Out of 11 crystals that contain oxygen, I looked for one with a minimum direct gap of 5.48 eV, within 0.20 eV. Each candidate was calculated in turn using v2-sregTM in VASP. The geometries come from an earlier relaxation with HSE06.

Below is a table of the candidates with their mean atomic mass, which is already known.

```
candidate   structure  mean atomic mass (u)
HfSiO4          F-43m                 45.10
SiO2           C222_1                 20.03
CaSi2O5          C2/c                 22.03
Li3AlGa2O6         Cm                 23.60
AlWO4            C2/m                 45.80
V2Zn2O7          C2/m                 31.33
TiSiO4          F-43m                 23.32
CaSn2O5          C2/c                 44.69
SrW2O6           C2/m                 61.25
ZrSiO4          F-43m                 30.55
BaMoO4         I4_1/a                 49.55
```

Earlier results for crystals that contain oxygen show that those with a higher mean atomic mass mostly have a smaller minimum direct gap, and this was used to guide the choice of candidates.

The calculation for CaSn2O5, the first candidate, gives 1.91 eV. The result falls short of the target, so SiO2 was chosen for its lower mean atomic mass (20.03 u). It gives 5.61 eV. This is close enough to 5.48 eV to meet the tolerance, so this crystal is the one that was wanted.